This search runs through 11 cobalt-doped crystals that contain silicon to find a change in volume per atom of 0.268 %, allowing 0.060 %. Calculations with r2SCAN+rVV10 in the unnamed code are done for one crystal at a time. The distance to the site's neighbours of each candidate is known from earlier calculations and is listed below.

```
candidate  crystal structure                      defect  mean distance to neighbours (Å)
Pd2Si                  P-62m  Co-doped, cell of 27 atoms                            2.277
Ni2Si3              P6_3/mmc  Co-doped, cell of 30 atoms                            2.317
Si2N2O                Cmc2_1  Co-doped, cell of 40 atoms                            1.830
Pt2Si                 I4/mmm  Co-doped, cell of 24 atoms                            2.628
WSi2                  P6_222  Co-doped, cell of 27 atoms                            2.551
Ni3PtSi4                  Pm  Co-doped, cell of 32 atoms                            2.462
Si                      Cmcm  Co-doped, cell of 60 atoms                            2.271
ThOs2Si2              I4/mmm  Co-doped, cell of 25 atoms                            2.351
ZrNi2Si2              I4/mmm  Co-doped, cell of 25 atoms                            2.250
SiC                     P3m1  Co-doped, cell of 40 atoms                            1.924
FeSi               CsCl type  Co-doped, cell of 32 atoms                            2.358
```

In earlier results for cobalt-doped crystals that contain silicon, the distance to the site's neighbours and the change in volume per atom mostly move in opposite directions: a larger distance to the site's neighbours comes with a smaller change in volume per atom. The search uses this.

For the first candidate, Co-doped Pt2Si, the calculated change in volume per atom is -1.719 %. The result falls short of the target. The next candidate should have a smaller distance to the site's neighbours, and Co-doped SiC, at 1.924 Å, is chosen. It yields 0.244 %. This is the crystal sought. The search ends after two runs.